The task here is to pick out, from 9 gallium-doped crystals, one with a substitution energy of 1.603 eV to within 0.070 eV. The substitution energy is calculated one crystal after another, using PET-MAD-S 1.6+D3(BJ) in UPET. We already have the distance to the site's neighbours for all candidates from earlier calculations:

```json
[
  {"candidate": "Si5GeN8", "crystal structure": "I-4", "defect": "Ga-doped, cell of 28 atoms", "mean distance to neighbours (Å)": 1.89},
  {"candidate": "Al2CdSe4", "crystal structure": "I-4", "defect": "Ga-doped, cell of 35 atoms", "mean distance to neighbours (Å)": 2.41},
  {"candidate": "InP", "crystal structure": "zinc blende", "defect": "Ga-doped, cell of 32 atoms", "mean distance to neighbours (Å)": 2.39},
  {"candidate": "CdHg3Te4", "crystal structure": "Pmm2", "defect": "Ga-doped, cell of 32 atoms", "mean distance to neighbours (Å)": 2.67},
  {"candidate": "Zn3Cd3TeS5", "crystal structure": "P3m1", "defect": "Ga-doped, cell of 36 atoms", "mean distance to neighbours (Å)": 2.38},
  {"candidate": "MgZnO2", "crystal structure": "Amm2", "defect": "Ga-doped, cell of 24 atoms", "mean distance to neighbours (Å)": 2.04},
  {"candidate": "MgCd4Te2Se3", "crystal structure": "Cm", "defect": "Ga-doped, cell of 30 atoms", "mean distance to neighbours (Å)": 2.51},
  {"candidate": "Cd2SeS", "crystal structure": "P3m1", "defect": "Ga-doped, cell of 32 atoms", "mean distance to neighbours (Å)": 2.42},
  {"candidate": "HfTiSi2C4", "crystal structure": "P3m1", "defect": "Ga-doped, cell of 32 atoms", "mean distance to neighbours (Å)": 2.06}
]
```

Past results on gallium-doped crystals point one way. A larger distance to the site's neighbours usually comes with a lower substitution energy, and that helps decide what to try.

Candidate 1 is Ga-doped Zn3Cd3TeS5, with a substitution energy of 1.129 eV.

The result is below the target, so the next candidate should have a smaller distance to the site's neighbours. Ga-doped HfTiSi2C4 has 2.06 Å and comes out at 1.555 eV.

This crystal fits the target of 1.603 eV. The search ends here.